The question here is which of 11 crystals that contain sulfur has a minimum direct gap of 2.037 eV, within 0.100 eV, with the minimum direct gap calculated for one candidate at a time at the PBE0@PBE level in GPAW 26.7.0. The structures had been optimised beforehand with LDA, a different method from that of the present calculations. The table below gives the mean atomic mass of each candidate, which is known beforehand.

```
candidate       structure  mean atomic mass (u)
ZnS           zinc blende                    49
Li2SnBiAsS6            P3                    55
SrSeS                  Cc                    66
ZnS              wurtzite                    49
K2S          antifluorite                    37
LiBS2                P3m1                    20
Cd6Te3SeS2             Cm                   100
ZnHgS2               P3m1                    83
Li2Bi2Se3S           Imm2                    88
SiS2                I-42d                    31
MgS           zinc blende                    28
```

Earlier results for crystals that contain sulfur point to a common trend: where the mean atomic mass is higher, the minimum direct gap is mostly smaller. This relation guided the choice of candidates.

The search starts with K2S, for which the calculation gives 4.528 eV.

Because the last value is too high, ZnHgS2 is chosen next for its higher mean atomic mass of 83 u, yielding 1.950 eV.

As this result meets the target within the tolerance, this crystal is the one being looked for, and the search was complete after two runs.